How the biaxial strain in the (0001) plane controls the volume per atom of AlGaCu2O4 (P-3m1)

Here the task is to find which biaxial strain in the (0001) plane gives AlGaCu2O4 (P-3m1) a volume per atom of 10.28 Å³, within 0.02 Å³, and PET-MAD-S 1.6 calculations in UPET 0.3.1 do the work. What we have to work with is a fixed set of settings, namely -0.8, 0, +0.8 and +1.6 %.

First we try +0.8 %. That gives 10.55 Å³. What we have so far is too high. Physics helps here: stretching a crystal usually gives it more volume. Following that, the next setting is -0.8 %, and it gives 10.28 Å³. That is close enough, and with two runs made the search is finished.